## TaNbO5 (Pmn2_1): choice of strain along [001] under uniaxial stress for a target minimum direct gap

At what strain along [001] under uniaxial stress does the minimum direct gap of TaNbO5 (Pmn2_1) reach 2.92 eV, within 0.02 eV? Calculations with PBE in CP2K answer this. Before these calculations, each structure had been relaxed with r2SCAN. Runs are available only at -3, -1.5, 0, +1.5 and +3 %.

First run: 2.89 eV at 0 %. The value lies below the target. A second point is needed. At +3 %, the result is 2.60 eV. Wrong direction. The search switches to -3 %. There the value is 2.99 eV. A straight line through the last two runs reaches the target at about -1.9 %. The nearest available setting is -1.5 %. It gives 2.97 eV. The results for -1.5 % and 0 % lie on either side of 2.92 eV. These two settings are neighbours, so nothing lies between them. Neither is close enough. 0 % comes closest, with 2.89 eV. Interpolating in a straight line gives about -0.6 %.